# Searching crystals that contain magnesium for a chosen band gap

This search goes through 9 crystals that contain magnesium to find one with a band gap of 5.501 eV, within 0.200 eV. The band gap is calculated with TASK in GPAW, one candidate at a time. These calculations start from structures that had already been relaxed with HSE06. As a starting point, the known mean atomic mass of every candidate is listed in the table below.

| candidate | structure | mean atomic mass (u) |
|---|---|---|
| MgS | zinc blende | 28.2 |
| MgCu2SiS4 | Pmn2_1 | 38.5 |
| MgBe3Ge4P8 | C2 | 36.9 |
| MgGa2SiAs4 | I-42m | 61.4 |
| MgGa2SiAs4 | Aem2 | 61.4 |
| MgS | wurtzite | 28.2 |
| MgS | rock salt | 28.2 |
| KMg4As2P | P4/mmm | 39.6 |
| Mg2SiGeO6 | C2/m | 24.5 |

Earlier results for crystals that contain magnesium show that those with a higher mean atomic mass mostly have a smaller band gap. We can use this to guide the choice.

1. We begin with MgGa2SiAs4 (Aem2). Its calculated band gap is 1.240 eV.
2. Because the result is too low, we choose MgS (zinc blende), whose mean atomic mass of 28.2 u is lower. Its result is 5.560 eV.

That value is close enough to the target of 5.501 eV, and this crystal is the one the search was after. It took two runs.